**Selecting among point defects in crystals that contain nitrogen by defect formation energy**

To find which of 13 point defects in crystals that contain nitrogen has a defect formation energy of 4.88 eV within 0.20 eV, candidates are calculated singly with PET-OMat-S in UPET.

The table lists the outward shift of the neighbours of each candidate from earlier calculations.

| candidate | crystal structure | defect | mean outward shift of neighbours (Å) |
|---|---|---|---|
| Ti4NbN5 | R-3m | N vacancy (site 1 of 3), cell of 39 atoms | -0.002 |
| ZrTiN | Pmn2_1 | N vacancy, cell of 23 atoms | 0.051 |
| Zr4CN3 | P4/mmm | Zr vacancy (site 2 of 3), +2.4% biaxial strain in the (001) plane, cell of 31 atoms | 0.090 |
| Al2In5P5N2 | Imm2 | Al vacancy (next to 4 P), cell of 27 atoms | -0.443 |
| Ge3Sn3N8 | R3 | Ge vacancy, cell of 27 atoms | 0.280 |
| Hf2Ti4C3N3 | Cm | Ti-on-Hf antisite (next to 4 C and 2 N), cell of 24 atoms | -0.039 |
| Al2Ga2AsN3 | P3m1 | Ga-on-As antisite, cell of 32 atoms | -0.022 |
| Hf2Ti2C3N | R3m | C-on-N antisite, cell of 32 atoms | -0.010 |
| Zr4HfC2N3 | Cm | Zr vacancy (site 3 of 4), cell of 29 atoms | 0.103 |
| Ta5NbN6 | Pmm2 | N vacancy (site 3 of 4), cell of 23 atoms | 0.004 |
| Al5GaAs2N4 | P3m1 | As vacancy (site 1 of 2), cell of 35 atoms | -0.261 |
| Mn2HN | R-3m | N vacancy, cell of 27 atoms | 0.001 |
| Sc8N5 | R-3m | Sc vacancy (site 3 of 4), cell of 51 atoms | 0.125 |

For point defects in crystals that contain nitrogen, earlier results link the outward shift of the neighbours to the defect formation energy: where the outward shift of the neighbours is larger, the defect formation energy is mostly higher. The choice of candidates follows this.

First, the N vacancy in Ta5NbN6 is calculated: 3.72 eV. With the value too low, the next candidate is the Zr vacancy in Zr4CN3, with a larger outward shift of the neighbours (0.090 Å). It yields 4.44 eV. Linear estimation places the target at an outward shift of the neighbours near 0.143 Å. Among the candidates left, the Sc vacancy in Sc8N5 lies nearest, at 0.125 Å, and its result is 4.77 eV. This crystal meets the target of 4.88 eV, so the search stops here.